Here the question is which crystal among 9 crystals of space group C2/m reaches a net spin moment per atom of 0.29 μB, within 0.02 μB. We calculate the net spin moment per atom candidate by candidate with LDA in VASP. All calculations start from structures that were relaxed with PBE in a previous step. The table below lists the density of states near the Fermi level of every candidate, taken from earlier calculations.

| candidate | DOS within 0.2 eV of the Fermi level (states/eV per atom) |
|---|---|
| Co2NiSn2S2 | 0.9 |
| ZrVCr4C4 | 1.0 |
| CoCu | 0.9 |
| Nb3Cr2N5 | 0.6 |
| Cr2CuS4 | 0.7 |
| NiCu | 1.1 |
| Sc2CoRuO6 | 0.5 |
| HfVCr4C4 | 1.0 |
| Mn4AlGaB4 | 0.7 |

Since earlier results for crystals of space group C2/m show that those with a higher density of states near the Fermi level mostly have a smaller net spin moment per atom, we let the density of states near the Fermi level guide our choice.

1. The calculation for Nb3Cr2N5, our first candidate, yields 0.47 μB.
2. The result lies above the target. Following the rule of thumb, we pick a crystal whose density of states near the Fermi level is higher, namely Cr2CuS4 (0.7 states/eV per atom), and obtain 0.30 μB.

This matches the target of 0.29 μB, so the search stops after two runs.